The aim was to find the biaxial strain in the (0001) plane at which the density of Zr3HfNb2N6 (P3m1) reached 8.90 g/cm³, within 0.01 g/cm³. This was answered with PBEsol calculations in the unnamed code. No runs were possible between or beyond the listed settings, which were -1, -0.5, 0, +0.5 and +1 %.

A first run at 0 % gave 8.86 g/cm³.
With the value so far too low, the search moved to the side indicated by the physics, because stretching a crystal usually lowers its density. The run at -0.5 % gave 8.90 g/cm³.
That met the target of 8.90 g/cm³ within the tolerance, so the search stopped.